This search looks for a crystal among 14 films with (010) faces that contain sulfur whose ionisation energy comes to 5.69 eV, to within 0.04 eV. Each is calculated in turn with PBE in GPAW.

For each candidate, band gap is already known from earlier calculations:

| candidate | crystal structure | film | band gap (eV) |
|---|---|---|---|
| Sb2As2Te3S3(010) | C2/m | 8.0 Å | 1.237 |
| Cd3TeSeS(010) | Imm2 | 6.6 Å | 1.230 |
| Mg3Zn3Se5S(010) | Cm | 12.3 Å | 2.120 |
| Ag2GeS3(010) | Cmc2_1 | 10.6 Å | 0.938 |
| BeCd2Se2S(010) | Imm2 | 6.1 Å | 1.348 |
| As2Te2S(010) | C2/m | 7.7 Å | 0.791 |
| Zn3Te2S(010) | Cm | 6.3 Å | 1.678 |
| Zn2SeS(010) | Pmc2_1 | 6.8 Å | 1.836 |
| Pb5SeS4(010) | C2/m | 8.6 Å | 1.333 |
| SnPbTeS(010) | Cm | 8.8 Å | 0.972 |
| CuAsS(010) | Pnma | 3.8 Å | 0.000 |
| Zn6Se5S(010) | Cm | 12.1 Å | 1.739 |
| ZnCd2SeS2(010) | Imm2 | 6.2 Å | 1.520 |
| Ag2S(010) | Cmcm | 14.8 Å | 1.199 |

Among films with (010) faces that contain sulfur, earlier results link a larger band gap to a higher ionisation energy in most cases. The search uses this to pick the next candidate. Run 1, Ag2GeS3(010): 5.63 eV. The result is below target, so SnPbTeS(010), with a larger band gap of 0.972 eV, is next. It gives 4.57 eV. SnPbTeS(010) breaks the rule of thumb. Other factors besides band gap matter here. Result too low. Next candidate Zn2SeS(010), band gap 1.836 eV, larger than before. Result 5.68 eV. That matches the target of 5.69 eV, so this crystal is the answer. Search closed after three runs.